Which of 9 crystals that contain niobium reaches a mean nearest-neighbour distance of 2.531 Å, within 0.020 Å? We answer by computing candidates in turn with PET-OMAD-S in UPET.

The table below lists the known mean atomic mass of each candidate.

```
candidate,structure,mean atomic mass (u)
NbNi3,I4/mmm,67.25
NbSi,Cmcm,60.50
K2TaNbO6,R3m,44.80
NbP,WC type,61.94
Nb2SiC,R-3m,56.48
Nb4AlC3,P6_3/mmc,54.33
Nb3V2CN4,Immm,44.86
TiTa2NbSi4,Pmm2,76.88
YNbSi4,Amm2,49.03
```

Earlier results for crystals that contain niobium show that a higher mean atomic mass mostly goes with a larger mean nearest-neighbour distance. This trend guides the choice of candidates. TiTa2NbSi4 is calculated first. The result is 2.615 Å. This exceeds the target. The next candidate has a lower mean atomic mass. We choose NbNi3, with 67.25 u, which yields 2.541 Å. It matches 2.531 Å within the tolerance. The search ends after two runs.